# A survey of films with (100) faces for a chosen ionisation energy

Which of 10 films with (100) faces has an ionisation energy of 5.7 eV, within 0.1 eV? The ionisation energy is determined for one candidate at a time with GPAW using HSE06@PBE. The crystal structures used here had previously been relaxed with PBE. Earlier calculations provide the band gap for every candidate, as summarised below.

```
candidate       crystal structure    film  band gap (eV)
As2Te3(100)                  C2/m  20.9 Å          0.864
SnSiO4(100)               P-42_1m   4.5 Å          4.312
Mg3ZnO4(100)               I4/mmm  10.7 Å          4.010
SrI2(100)                    Pnma  18.9 Å          4.748
CsPbBr3(100)               I4/mcm   4.2 Å          2.758
InHO2(100)                 Pmn2_1   6.7 Å          3.131
HfSnO4(100)                  Cmmm  10.3 Å          2.659
Ga6AsP5(100)                   C2  11.8 Å          1.738
AlIn2AsP2(100)               Imm2   6.2 Å          1.327
ZnSnO3(100)                  C2/m  18.9 Å          2.291
```

For films with (100) faces, earlier results show that the band gap and the ionisation energy mostly rise together, with a larger band gap usually coinciding with a higher ionisation energy, and the search made use of this. Mg3ZnO4(100) is taken as the first candidate and yields 6.2 eV. Too high a result leads next to InHO2(100), whose band gap of 3.131 eV is smaller, and the calculation gives 8.1 eV. That InHO2(100) moves the result away from the target shows the limits of the rule of thumb, since the band gap is not all that counts. As the result exceeds the target, the search turns to a crystal with a smaller band gap, namely As2Te3(100) (0.864 eV), and obtains 5.0 eV. Joining the last two results by a straight line suggests a band gap near 1.376 eV. The nearest remaining candidate is AlIn2AsP2(100), with 1.327 eV, for which the result is 5.8 eV. This crystal is therefore the one that was sought, and the search ended there.